Matching a desired effective electron mass within a set of crystals that contain gallium

Our question is which of 10 crystals that contain gallium has an effective electron mass equal to 0.146 mₑ, within a tolerance of 0.010 mₑ. We answer it by calculating one candidate at a time, with PBEsol in Quantum ESPRESSO.

We start from earlier calculations, which provide the band gap of each candidate. The following table summarizes them.

| candidate | structure | band gap (eV) |
|---|---|---|
| Ga2BN3 | R3 | 2.59 |
| GaAlN2 | Pca2_1 | 2.98 |
| Ga8As5P3 | Amm2 | 0.88 |
| ScAl4GaN6 | P3m1 | 2.69 |
| Al2GaInAs3P | Pm | 0.99 |
| ScGa3O6 | P-3m1 | 2.41 |
| AlGa4InAs6 | Cm | 0.36 |
| Al2Ga2SbAs2P | Aem2 | 0.63 |
| Al2Ga4SbAs4P | C2 | 0.57 |
| Ga5InP6 | Cm | 1.12 |

It helps to know a trend seen in earlier results for crystals that contain gallium: a larger band gap usually comes with a larger effective electron mass. We rely on this trend when picking candidates. To begin with, we calculate ScAl4GaN6 and find an effective electron mass of 0.985 mₑ. Because this is too high, the next run is for AlGa4InAs6, a crystal with a smaller band gap (0.36 eV). It yields 0.033 mₑ. A linear estimate from the last two results suggests a band gap of roughly 0.64 eV. Among those left, Al2Ga2SbAs2P is the nearest, at 0.63 eV. Its result is 0.145 mₑ. With this result we have found the crystal we were looking for, and no further candidates need to be examined.